At which pressure does the minimum direct gap of ZnSiN2 (R-3m) come to 3.60 eV, within 0.01 eV? I answered this with r2SCAN calculations in VASP 6.6.1. I took the crystal structures as relaxed with PBEsol and did not relax them again. The available settings are 0, 2, 4, 6 and 8 GPa. No runs are possible between or beyond these values.

At 0 GPa, the first run gave 3.42 eV. Starting from the extreme setting gave a result below the target, so there was only one direction left to go. I moved to 2 GPa, and the result was 3.47 eV. A straight line through the last two runs reaches the target at about 7.2 GPa. The nearest setting available is 8 GPa, and it gave 3.60 eV. Since this lies within the tolerance, no further runs were needed. The search took three runs in total.

The runs described above appear in the table below, earliest first.

| pressure (GPa) | minimum direct gap (eV) |
|---|---|
| 0 | 3.42 |
| 2 | 3.47 |
| 8 | 3.60 |